Searching crystals of four elements for a target Young's modulus

Among 11 crystals of four elements, one with a Young's modulus of 253 GPa (tolerance 6 GPa) is sought. Each candidate is calculated separately, PET-MAD-S 1.6+D3(BJ) in UPET 0.3.1.

Each candidate's volume per atom is already known from earlier calculations, as listed below.

| candidate | structure | volume per atom (Å³) |
|---|---|---|
| GaIn4Sb4P | Cm | 31.2 |
| YAlGaN3 | Cm | 12.7 |
| CaAlSbO | P6_3mc | 21.0 |
| YScGaN3 | Pmmm | 11.8 |
| Al5SbAs3P | Imm2 | 23.3 |
| Ga8Te2Se5S | P3m1 | 25.4 |
| Al2CuAgSe4 | I-4 | 22.7 |
| HfSn3SeS7 | P3m1 | 23.3 |
| LiTiAlPd | F-43m | 14.1 |
| ZnCd3Te3S | R3m | 30.2 |
| AlGa3In3P7 | R3m | 22.3 |

In earlier results for crystals of four elements, volume per atom and Young's modulus mostly move in opposite directions: a larger volume per atom goes with a lower Young's modulus. The next candidate is chosen on that basis. Starting with Al2CuAgSe4: 58 GPa. To bring the value up, YScGaN3 is chosen for its smaller volume per atom (11.8 Å³). Result: 256 GPa. Result for YScGaN3: 256 GPa, which meets the target.